Among 10 crystals that contain tungsten, an elastic constant C12 of 139 GPa, within 6 GPa, is sought. Each candidate is calculated in turn with LDA in GPAW.

Values of the formation energy, taken from earlier calculations, are listed for all candidates.

| candidate | formation energy (eV/atom) |
|---|---|
| WMoSe4 (P-6m2) | -0.67 |
| WMoS4 (P-6m2) | -1.08 |
| TaNbW2 (F-43m) | -0.08 |
| WS2 (P6_3/mmc) | -1.05 |
| NbW3 (P4/mmm) | -0.07 |
| WSiGe (I4mm) | -0.21 |
| TiTaRuW (F-43m) | -0.14 |
| WAs (I4_1md) | 0.08 |
| TaNbRuW (F-43m) | -0.11 |
| WMoTe4 (P-6m2) | -0.22 |

Among crystals that contain tungsten, those with a higher formation energy have mostly had a higher elastic constant C12 in earlier results, and the search uses this.

First candidate: WAs. Its elastic constant C12 comes out as 200 GPa. The value lies above the target, so WMoTe4 is chosen for its lower formation energy, -0.22 eV/atom. It yields 30 GPa. Drawing a straight line through the two most recent results points to a formation energy of roughly -0.03 eV/atom. Among the candidates left, NbW3 lies closest, at -0.07 eV/atom, and its calculation returned 234 GPa. Following a linear estimate, the target should lie at a formation energy of about -0.14 eV/atom. No remaining crystal is closer to this than TiTaRuW, at -0.14 eV/atom. Its result is 184 GPa. The last two results, joined by a straight line, suggest a formation energy of about -0.20 eV/atom. The nearest candidate still available is WSiGe at -0.21 eV/atom. It gives 141 GPa. This is within the tolerance, and the search stops at this crystal after five runs.